For Na2Bi2SO3 (Imm2), the pressure is to be found at which the lattice parameter c comes to 13.445 Å ± 0.030 Å. Each setting is calculated with MACE-MPA-0 in MACE. We can perform runs at 0, 1, 2 and 4 GPa, but at no other settings.

We begin at 0 GPa, which yields 14.091 Å. The value so far is too high. Since pressure usually shortens the lattice parameters, the next run moves to 1 GPa, which gives 13.879 Å. A straight line through the last two runs reaches the target at about 3.0 GPa. The nearest available setting is 4 GPa, which gives 13.446 Å. With this the target of 13.445 Å is met within the tolerance, and the search is complete.